The question is which of 12 crystals that contain aluminium reaches a minimum direct gap of 2.28 eV to within 0.20 eV. Candidates are calculated one after another with rSCAN in VASP. The structures used here come from an earlier relaxation carried out with r2SCAN.

The mean atomic mass of each candidate is already known and is listed below.

| candidate | mean atomic mass (u) |
|---|---|
| Al4GaSb2As3 (R3m) | 65 |
| SrTiAl2O6 (R32) | 29 |
| YScAlN3 (Imm2) | 34 |
| LaLuAl2O6 (R32) | 46 |
| Al2Ga3InN6 (Cm) | 38 |
| AlIn2As3 (P3m1) | 80 |
| Al3Ga2Sb5 (Imm2) | 83 |
| Al2SiO5 (Cmcm) | 20 |
| Al3In2N5 (Immm) | 38 |
| ZnAl4CdO8 (F-43m) | 30 |
| TaAlPb2O6 (Fm-3m) | 72 |
| InAlSb2 (P3m1) | 96 |

Earlier work on crystals that contain aluminium shows that a higher mean atomic mass is mostly found together with a smaller minimum direct gap, and this is used to direct the search.

1. The calculation of AlIn2As3, as first candidate, yields 0.64 eV.
2. Below target. Next: Al4GaSb2As3, lower mean atomic mass (65 u). Result: 0.40 eV.
3. Against the rule of thumb, Al4GaSb2As3 lies further from the target than before. The mean atomic mass evidently does not decide the matter alone, and the search goes on. Since the value lies below the target, Al2Ga3InN6 is chosen for its lower mean atomic mass of 38 u. Its result is 2.27 eV.

This crystal is therefore the one sought, and no further candidates are examined.